Which of 10 crystals that contain manganese has a longitudinal speed of sound of 5.84 km/s, within 0.09 km/s? We answer this by calculating one candidate at a time with SevenNet-l3i5 in SevenNet. The table below lists the volume per atom of each candidate, known from earlier calculations.

| candidate | structure | volume per atom (Å³) |
|---|---|---|
| MnAu3 | Cu3Au type | 16.84 |
| Mn3Pt | Cu3Au type | 12.38 |
| MnCoB2 | P2_1/m | 8.04 |
| MnFeCoPt | Pmmm | 12.54 |
| MnCoNi3Pd3 | Pmm2 | 12.94 |
| MnBe3Se4 | P-43m | 19.67 |
| MnFe2NiB2 | Cmm2 | 9.10 |
| Mn3Sb | Cu3Au type | 13.85 |
| Li4VMnCo2P4 | I-42m | 13.79 |
| HfMnO3 | R3c | 12.34 |

To guide the choice, we rely on a trend seen in earlier results for crystals that contain manganese: where the volume per atom is larger, the longitudinal speed of sound is mostly lower.

We start with MnCoB2 and obtain a longitudinal speed of sound of 7.66 km/s. Too high. The next candidate should have a larger volume per atom, so we take MnFeCoPt, whose volume per atom is 12.54 Å³. Result: 4.91 km/s. Joining the two latest results by a straight line, we expect the target near a volume per atom of 11.02 Å³. We take HfMnO3, whose volume per atom of 12.34 Å³ is nearest, and obtain 5.87 km/s. That meets the target of 5.84 km/s, so the search stops with this crystal.